The pressure is varied until the calculated elastic constant C12 of SiC (wurtzite) comes within 4.00 GPa of 184.39 GPa. All runs use PBEsol in Quantum ESPRESSO. Runs are restricted to the settings 0, 5, 10 and 20 GPa.

Starting at 0 GPa, the calculation gives 111.00 GPa. The value from the first run was too low, and that run already used an extreme setting. So the search can only go one way. 5 GPa comes next and gives 129.02 GPa.

A linear estimate from the last two runs places the target near 20.4 GPa. The closest available setting is 20 GPa, which gives 182.05 GPa. This satisfies the tolerance. In total the search comprised three runs.